The question was which of 13 crystals of space group Cc had a longitudinal speed of sound of 7.34 km/s, within 0.20 km/s. The longitudinal speed of sound was calculated for one candidate at a time with MACE-MPA-0 in MACE.

Each candidate's mean atomic mass had been known before the search and is given here.

```
candidate,mean atomic mass (u)
NiPd3Ge4,83.56
FeCoB2,34.10
In2PbO4,71.55
GeSe4C,66.75
Na4GeO3,26.57
SrGa2O4,41.58
Si2CSO,23.25
Ti2N2O,27.95
SiSnN2O,38.16
GaCuHg2Se3S,100.43
BaGa2O4,48.68
AlP3O9,20.30
HfGeN2O,59.03
```

For crystals of space group Cc, earlier results indicated that the longitudinal speed of sound was mostly lower where the mean atomic mass was higher. This rule guided the search.

For the first candidate, GaCuHg2Se3S, the result was 3.31 km/s. The value lay below the target, so BaGa2O4, with a lower mean atomic mass (48.68 u), followed. It gave 4.87 km/s. To raise the value, AlP3O9 was calculated next, its mean atomic mass being 20.30 u and thus lower. The result was 7.34 km/s. With this result the crystal sought was found, and no further candidates were calculated.